Among 15 crystals of space group I-43m, one with a minimum direct gap of 0.9 eV is sought. The tolerance is 0.1 eV. Candidates are calculated one after the other with PBEsol in VASP 6.6.1.

For each candidate, the volume per atom is known from previous calculations. The table collects these values.

| candidate | volume per atom (Å³) |
|---|---|
| Na3VSe4 | 23.9 |
| K3SbO4 | 18.5 |
| TaTl3S4 | 27.4 |
| Li3BiO4 | 10.2 |
| NbTl3Se4 | 29.5 |
| TaTl3O4 | 19.6 |
| Li3NbO4 | 9.2 |
| Na3SbSe4 | 25.3 |
| K3SbTe4 | 37.1 |
| Na3SbO4 | 13.5 |
| Na3AsS4 | 21.3 |
| Li3TaO4 | 9.3 |
| Na3PS4 | 20.7 |
| TaTl3Se4 | 29.8 |
| Na3PSe4 | 23.7 |

The candidates are crystals of space group I-43m. For such crystals of space group I-43m, earlier results link a larger volume per atom with a smaller minimum direct gap in most cases. The choice relies on this link.

1. Li3BiO4 is calculated first. Its minimum direct gap is 1.2 eV.
2. The result is too high. Next comes Na3SbO4, with a larger volume per atom of 13.5 Å³. Its value is 2.4 eV.
3. With Na3SbO4, the result drifted away from the target. So the volume per atom is only a rough guide. The search goes on. Since the result is above target, Na3VSe4 is chosen for its larger volume per atom of 23.9 Å³. It gives 0.5 eV.
4. A linear estimate from the last two results points to a volume per atom near 21.7 Å³. The closest candidate left is Na3AsS4, with 21.3 Å³. Its result is 1.4 eV.
5. Drawn straight through the last two results, the line meets the target near 22.7 Å³ in volume per atom. Na3PSe4 comes nearest of the rest, at 23.7 Å³. The value is 1.0 eV.

That is the crystal looked for. No further candidates are needed.